Which of 12 crystals of two elements has a longitudinal speed of sound of 6.07 km/s, within 0.10 km/s? To find out, I calculated the longitudinal speed of sound with MACE-MPA-0 in MACE 0.3.16 for one candidate after another. Earlier calculations give the mean nearest-neighbour distance for all candidates. I list them below.

```
candidate,structure,mean nearest-neighbour distance (Å)
NbP4,P4/mmm,2.2831
GeO2,rutile,1.8992
Ni3Au,Imm2,2.5496
YZn,CsCl type,3.0968
Ni4Rh,Immm,2.4803
GdS,rock salt,2.8100
MnCo,CsCl type,2.4896
GaSn11,Cm,3.0204
TaMo2,I4/mmm,2.7504
NbGe2,I4/mmm,2.7896
GaCo,CsCl type,2.4957
NbC,WC type,2.2862
```

I chose candidates using a trend from earlier results for crystals of two elements. Within this group, a larger mean nearest-neighbour distance is mostly accompanied by a lower longitudinal speed of sound.

The first candidate was NbP4. Its longitudinal speed of sound came out as 7.06 km/s. That is too high, so I moved to a crystal with a larger mean nearest-neighbour distance: GaCo, at 2.4957 Å. It gave 5.60 km/s. A linear estimate from the last two results points to a mean nearest-neighbour distance of about 2.4273 Å. Among those left, Ni4Rh with 2.4803 Å comes closest, and its result was 6.00 km/s. The value is close enough to 6.07 km/s, so this crystal is the one I wanted, found after three runs.